Among 14 crystals of space group R3, one with a maximum zone-centre phonon frequency without LO shift within 30.00 cm⁻¹ of 160.45 cm⁻¹ is sought. Calculations are performed with PET-MAD-S 1.6+D3(BJ) in UPET 0.3.1 for a single candidate at a time.

The bulk modulus of each candidate is known from earlier calculations and is listed below.

```
candidate   bulk modulus (GPa)
BiSbI6                   11.50
Ru4Si3Ge                166.31
YSbI6                    10.57
Si3Ge3N8                247.06
Ga3In3WO12              166.77
NaLiZrMoO6               94.57
Li2VBiO6                114.92
NaLiHfMoO6               99.09
Ru4Ge3Pb                148.05
Na2ZrMoO6               124.80
Sn3Se4S2                 37.57
SiBPN4                  211.53
TiPbCl6                  13.52
Li2BiSbO6               130.03
```

For crystals of space group R3, earlier results indicate that the maximum zone-centre phonon frequency without LO shift is mostly higher where the bulk modulus is higher. This trend is used to choose the next candidate. The first candidate is Ru4Ge3Pb, with a calculated maximum zone-centre phonon frequency without LO shift of 278.18 cm⁻¹. Since the result is too high, the search moves to a lower bulk modulus. The candidate Na2ZrMoO6, whose bulk modulus is 124.80 GPa, gives 886.69 cm⁻¹. The result for Na2ZrMoO6 moved away from the target, contrary to the rule of thumb. The bulk modulus is evidently not the only factor, and the search continues. As the result exceeds the target, the next candidate should have a lower bulk modulus. YSbI6, at 10.57 GPa, is chosen and yields 174.66 cm⁻¹. This crystal therefore meets the target of 160.45 cm⁻¹, and the search concludes after three runs.